Search of crystals of three elements for a wanted minimum optical phonon frequency

Among 10 crystals of three elements, one with a minimum optical phonon frequency of 68.0 cm⁻¹, within 4.0 cm⁻¹, was to be found. Candidates were calculated one at a time with LDA in the unnamed code. The volume per atom of each candidate is known from earlier calculations and is listed below.

| candidate | volume per atom (Å³) |
|---|---|
| Ti2CoCu (P2_1/m) | 12.988 |
| Bi2SeO2 (I4/mmm) | 17.754 |
| MgZnTe2 (P-4m2) | 29.547 |
| AlAgO2 (P3m1) | 11.834 |
| ScAlO3 (R-3) | 9.720 |
| Al2InP3 (P3m1) | 21.529 |
| TaAlO4 (Pc) | 9.468 |
| Ba2IrO4 (I4/mmm) | 14.527 |
| Si3GeC2 (I-4m2) | 13.342 |
| Sc3AlN4 (Pm-3m) | 10.299 |

For crystals of three elements, a larger volume per atom has been found in earlier results to go mostly with a lower minimum optical phonon frequency. The choice was guided by this. The search was started with MgZnTe2, which gave 51.6 cm⁻¹. Too low a result was obtained, and the next candidate, Al2InP3, was picked for its smaller volume per atom of 21.529 Å³. Its result is 64.2 cm⁻¹. This agrees with the target of 68.0 cm⁻¹ within the tolerance, and the search was concluded with this crystal. In total, two runs were made.